# Which biaxial strain in the (0001) plane brings Cd2GeSnO6 (R3) to the wanted mean nearest-neighbour distance

Here is how I looked for the biaxial strain in the (0001) plane that brings the mean nearest-neighbour distance of Cd2GeSnO6 (R3) to 1.9707 Å, within 0.0009 Å. All runs used PET-MAD-S 1.6 in UPET 0.3.1. Keep in mind that the calculations can only be done at -1, -0.5, 0, +0.5 and +1 %.

The run at +0.5 % came first, with 1.9841 Å. With the current value too high, and given that stretching a crystal usually moves its atoms apart, the sensible next step was −0.5 %. It produced 1.9753 Å. A straight line through the last two runs reaches the target at about −1.02 %. The nearest setting available is −1 %, which gave 1.9709 Å. This lands close enough to the target of 1.9707 Å, and the search ended after three runs.